Using PET-OMAD-S in UPET 0.3.1, we look for the share of Sr replaced by Li at which Sr (bcc) reaches a lattice parameter a of 3.4205 Å, allowing 0.0600 Å either way. Only a fixed set of settings is available for runs, namely 0, 25, 50, 75 and 100 %.

Our first run is at 25 %, with a result of 4.4775 Å.
The value is too high, but one run does not show the direction. We try 0 % next and get 4.6742 Å.
Since that went the wrong way, the next run is at 50 %, on the opposite side. It gives 4.1782 Å.
That moved in the right direction, just not far enough. The next run is at 75 %, with a result of 3.8772 Å.
Right direction, but still short of the target. We continue to 100 % and get 3.4333 Å.
This falls inside the tolerance, so the search is finished.